Identifying a crystal with a given density of states near the Fermi level among crystals that contain palladium

Which of 9 crystals that contain palladium has a density of states near the Fermi level of 1.7 states/eV per atom (tolerance 0.1 states/eV per atom)? Candidates are evaluated sequentially with SCAN+rVV10 in VASP 6.6.1. The mean atomic mass of each candidate is known beforehand and listed below.

```
candidate  structure  mean atomic mass (u)
GaPd5P        P4/mmm                  90.4
FeNiPd2         P2/m                  81.8
TiPdSi         P-62m                  60.8
Pd2Si          P-62m                  80.3
NiAuPdSn        P3m1                 120.2
PdPt2         I4/mmm                 165.5
AgPd2Sn       P4/mmm                 109.9
AuPd2Sn       P4/mmm                 132.1
PdRh2           Immm                 104.1
```

The selection is guided by earlier results for crystals that contain palladium: in these, mean atomic mass and density of states near the Fermi level mostly increase together. The first calculation, for GaPd5P, yields 0.1 states/eV per atom. The value falls short of the target. PdPt2, whose mean atomic mass is higher at 165.5 u, is calculated next. It gives 1.7 states/eV per atom. This crystal is therefore identified as the one sought, and no further candidates are examined.